### A target formation energy sought across crystals that contain magnesium

Calculations with r2SCAN+rVV10 in the unnamed code are used to find, among 8 crystals that contain magnesium, one whose formation energy equals −2.739 eV/atom within 0.070 eV/atom. One candidate is calculated at a time.

The mean atomic mass of each candidate is already known and is listed below.

```
candidate     structure  mean atomic mass (u)
Mg2Zn3CdSe5S       P3m1                 65.34
MgZnO2           Pmn2_1                 30.42
MgZnO2              R3m                 30.42
MgSnS2           P4/nmm                 51.78
Mg2ZnCdSe4       P4/mmm                 67.79
Mg4Bi2O          I4/mmm                 75.88
MgVO3              Cmcm                 24.65
Mg3AlGaO6           R3m                 24.15
```

The search draws on a tendency seen in earlier results for crystals that contain magnesium, where those with a higher mean atomic mass mostly also have a higher formation energy.

Calculated first, MgSnS2 has a formation energy of −0.874 eV/atom.

The value is above the target. Next comes a crystal with a lower mean atomic mass: Mg3AlGaO6, at 24.15 u. Its result is −2.743 eV/atom.

The search is complete: Mg3AlGaO6 reaches −2.743 eV/atom, within the tolerance.